## Dependence of the lattice parameter a of ZrSe2 (CdI2 type) on share of Zr replaced by Hf

At what share of Zr replaced by Hf does the lattice parameter a of ZrSe2 (CdI2 type) reach 3.734 Å within 0.001 Å? Runs with PBE+D3(BJ) in the unnamed plane-wave code settle this. Calculations are available only at 0, 25, 50, 75 and 100 %, so the answer must be chosen from these settings.

A first calculation at 75 % yields 3.725 Å. The value is below the target. As a single point gives no direction, the next run is at 50 %, which yields 3.730 Å. A straight line through the two latest results gives about 30 % for the target. The nearest available setting, 25 %, yields 3.734 Å. The target of 3.734 Å is thereby reached within the tolerance, after three runs in total.